The question is which of 14 crystals of the Cu3Au type reaches a minimum optical phonon frequency of 113 cm⁻¹, to within 3 cm⁻¹. Each candidate is calculated in turn using PBEsol in VASP. The volume per atom of each candidate is known from earlier calculations and is listed in the table below.

| candidate | volume per atom (Å³) |
|---|---|
| Mg3Sn | 21.95 |
| Ag3Au | 16.67 |
| TiPt3 | 14.81 |
| CrIr3 | 13.49 |
| Ti3In | 17.32 |
| NaSn3 | 25.59 |
| VAu3 | 16.57 |
| Ir3W | 14.37 |
| LaSn3 | 26.48 |
| TaPd3 | 15.01 |
| Pt3Sn | 16.07 |
| BaHg3 | 29.23 |
| GdSn3 | 25.07 |
| MnPt3 | 14.51 |

The choice was guided by earlier results for crystals of the Cu3Au type, among which those with a larger volume per atom mostly have a lower minimum optical phonon frequency.

The first calculation, for MnPt3, gives 125 cm⁻¹.

Since the value is too high, the next candidate is VAu3, with a larger volume per atom of 16.57 Å³. Its result is 82 cm⁻¹.

The last two results give a linear estimate of about 15.08 Å³ for the volume per atom. Among the candidates left, TaPd3 is closest with 15.01 Å³, and its result is 112 cm⁻¹.

The result matches the target of 113 cm⁻¹ within the tolerance, so this crystal is the one sought.